The question is this. At which thickness of a film with (0001) faces does the minimum direct gap of GeO2 (P3_121) reach 5.1 eV, within 0.1 eV? We answer it with calculations using HSEsol in VASP 6.6.1. The crystal structures were relaxed beforehand with PBE, a different method from the one used for these values. Not every setting can be computed. The runs are limited to 5.8, 7.7, 9.6 and 11.6 Å.

A first calculation at 7.7 Å gives 4.2 eV.
Too low. Since one run gives no direction, the next run is at 11.6 Å, and it yields 5.3 eV.
One side of the target is covered by 7.7 Å, the other by 11.6 Å. The next run, at 9.6 Å, sits between them and gives 5.1 eV.
This is within the tolerance of the target, so the search ends after three runs.